For In4Sb3As (P-43m), I searched for the share of In replaced by Sn that gives a lattice parameter a of 6.5357 Å within 0.0040 Å, using rev-vdW-DF2 in CP2K 2026.2. The setting can only take the values 0, 6.25, 12.5 and 25 %.

The initial calculation at 25 % gives 6.5973 Å. Too high at the extreme setting means the remaining settings are all on one side. The next run uses 12.5 % and returns 6.5610 Å. From a linear estimate the target lies at about 3.8 %, so next is 6.25 %, the closest available. It gives 6.5434 Å. That step went the right way but not far enough, so next is 0 %: 6.5251 Å. Result: no match. The neighbouring settings 0 % and 6.25 % straddle 6.5357 Å, and neither is within the tolerance. 6.25 % is nearest, at 6.5434 Å, and a linear estimate between them places the target at about 3.6 %.